Question: at which biaxial strain in the (001) plane does TiN (rock salt) reach a strain normal to the plane of 0.339 %, to within 0.060 %? The answer comes from AM05 calculations run in SIESTA. The available runs cover -1.5, -0.75, +0.75 and +1.5 %, and nothing in between or beyond.

Starting at −1.5 %, we get 0.623 %.

So far the result is too high. We know that a crystal that is stretched in a plane usually gets thinner across it, so the search moves to −0.75 %. That run gives 0.331 %.

This is close enough to the target of 0.339 %, and the search ends after two runs.